Protocol: the pressure needed for a target lattice parameter a of Zr2SiGeO8 (R3m)

Using VASP with PBE, I determine at which pressure the lattice parameter a of Zr2SiGeO8 (R3m) is 5.8893 Å, to within 0.0060 Å. The set of settings I can compute is fixed to 0, 1.5, 3 and 6 GPa, and no other setting can be checked.

At 0 GPa, the first calculation yields 5.9495 Å.
The last run left the value too high. Given that pressure usually shortens the lattice parameters, the next setting should be 1.5 GPa. With it I get 5.9192 Å.
I estimate the target at about 3.0 GPa with a straight line through the previous two runs. Running at 3 GPa, the nearest setting, I obtain 5.8907 Å.
With this the target is met, and I close the search after three runs.

I list the complete sequence of runs below, in the order in which I performed them.

| pressure (GPa) | a (Å) |
|---|---|
| 0 | 5.9495 |
| 1.5 | 5.9192 |
| 3 | 5.8907 |